**Biaxial strain in the (100) plane required for a target mean nearest-neighbour distance in Al8NiCuMo2 (P4/mmm)**

At which biaxial strain in the (100) plane does the mean nearest-neighbour distance of Al8NiCuMo2 (P4/mmm) come to 2.540 Å, to within 0.001 Å? Calculations with PBEsol in the unnamed code are used to find out. Settings other than -3.6, -2.4, -1.2 and 0 % cannot be run.

The first run, at −1.2 %, gives 2.532 Å.

Stretching a crystal usually moves its atoms apart, and the value so far is too low. The next run accordingly uses 0 % and yields 2.540 Å. This is within the tolerance, and the search ends.